Here 8 crystals of three elements are screened for an electronic permittivity of 3.54, within 0.10. The electronic permittivity of each candidate is computed separately with EV93 in VASP. The structures were not relaxed at the level used here. They were relaxed beforehand with r2SCAN. Earlier calculations give the minimum direct gap of every candidate. These values are collected in the table below.

```
candidate  structure  minimum direct gap (eV)
Ca3Ta2O8        R-3m                     4.86
LiInS2         I-42d                     2.89
MgGa2Se4       I-42m                     1.79
LiTaO3           R3c                     4.14
Sr3Ta2O8        R-3m                     4.99
AlAgSe2         P3m1                     1.51
LiYS2          I-42d                     3.63
Ba3Ta2O8        R-3m                     5.36
```

The choice of candidates rests on earlier results for crystals of three elements. In these, the electronic permittivity is mostly lower where the minimum direct gap is larger. The first calculation is for MgGa2Se4. It yields an electronic permittivity of 5.88. Since the result is too high, LiYS2 is chosen next for its larger minimum direct gap of 3.63 eV. It yields 3.96. A straight line through the last two points indicates a minimum direct gap of about 4.03 eV, and LiTaO3, whose minimum direct gap of 4.14 eV is the nearest among the rest, returns 4.81. The result for LiTaO3 runs against the expected trend. Thus the minimum direct gap is not the only factor. Since the result lies above the target, a crystal with a larger minimum direct gap is taken next: Ba3Ta2O8, at 5.36 eV, which gives 3.51. The result meets the target of 3.54 within the tolerance. This crystal is the one sought, and the search ends after four runs.